We search 9 crystals that contain aluminium for a longitudinal speed of sound of 5.9 km/s, within 0.1 km/s, using PET-OMAD-S+D3(BJ) calculations in UPET 0.3.1, one candidate after another. The table below lists the mean nearest-neighbour distance of every candidate, taken from earlier calculations.

<table>
<tr><th>candidate</th><th>mean nearest-neighbour distance (Å)</th></tr>
<tr><td>ScAl2GaN4 (P-42m)</td><td>1.925</td></tr>
<tr><td>AlN (P6_3/mmc)</td><td>1.897</td></tr>
<tr><td>Al4B3As6N (R3m)</td><td>2.085</td></tr>
<tr><td>Al2B2AsP3 (Amm2)</td><td>2.101</td></tr>
<tr><td>Al4B4SbAsP6 (Imm2)</td><td>2.110</td></tr>
<tr><td>AlGa2N3 (I-4m2)</td><td>1.910</td></tr>
<tr><td>Al5SbAs2P2 (I-4m2)</td><td>2.419</td></tr>
<tr><td>Al4AsP3 (Amm2)</td><td>2.358</td></tr>
<tr><td>AlGaPN (P3m1)</td><td>2.043</td></tr>
</table>

To pick the next candidate, we use a trend seen in earlier results for crystals that contain aluminium: a larger mean nearest-neighbour distance mostly comes with a lower longitudinal speed of sound.

As a first candidate, Al4B4SbAsP6 gives 7.2 km/s. With the value above the target, Al4AsP3 is chosen for its larger mean nearest-neighbour distance of 2.358 Å. It yields 7.0 km/s. That is too high, so the next candidate should have a larger mean nearest-neighbour distance: Al5SbAs2P2, with 2.419 Å. It gives 5.9 km/s. Here the search ends, since this is the crystal we wanted.